Among 12 crystals that contain nitrogen, the search is for a crystal with an elastic constant C44 of 76.0 GPa, within 6.0 GPa, and the candidates are taken one by one and calculated with PET-MAD-S 1.6 using UPET.

The formation energy of each candidate, known from earlier calculations, is listed in the following table.

```
candidate      structure  formation energy (eV/atom)
Sc2AlInN4            R3m                       -1.40
B4As2PN              R3m                       -0.05
Ta2Nb3VN6           P3m1                       -1.35
Y3ScGa4In4N12       P3m1                       -0.67
HfSi4GeN8            R3m                       -0.91
SrLiN           P4_2/mmc                       -0.65
Nb4CN3             P-3m1                       -1.18
ZrHf2C2N            I4mm                       -1.43
WN              wurtzite                       -0.16
TiTa2NbN4            R3m                       -1.30
Zr2Nb2CN            P4mm                       -0.73
Ba2AuN               R3m                       -0.70
```

The choice of candidates is guided by earlier results for crystals that contain nitrogen, in which the elastic constant C44 is mostly lower where the formation energy is higher.

The search begins with WN, whose elastic constant C44 comes out as 57.2 GPa. The result lies below the target, so the next candidate should have a lower formation energy. This is SrLiN, whose formation energy is -0.65 eV/atom, and it yields 26.4 GPa. Contrary to what the rule of thumb suggests, the value for SrLiN lies further from the target, and the formation energy clearly does not account for everything. The search proceeds nonetheless. With the value too low, the next choice is Nb4CN3, which has a lower formation energy of -1.18 eV/atom and gives 176.6 GPa. A linear estimate from the two latest results gives a formation energy of about -0.83 eV/atom for the target, and HfSi4GeN8, which at -0.91 eV/atom comes nearest among the remaining crystals, gives 180.2 GPa. This result for HfSi4GeN8 departs from the expected trend and moves away from the target, a sign that other factors besides the formation energy play a part. The search is therefore continued. With the value too high, the next choice is Y3ScGa4In4N12, which has a higher formation energy of -0.67 eV/atom and gives 76.1 GPa. This is accordingly the crystal that the search set out to find.